Task: find the biaxial strain in the (0001) plane at which Cs2TiF6 (P-3m1) has an in-plane stress of 0.4 GPa, within 0.1 GPa. The runs use PBEsol in Quantum ESPRESSO. The choice of setting is limited to -1.5, -0.75, +0.75 and +1.5 %.

We begin at +1.5 % and get 0.7 GPa.

The current value is too high. Physics tells us that more stretching needs more tensile stress. This points to +0.75 %, which gives 0.4 GPa.

This is within the tolerance of the target value. We stop here after two runs.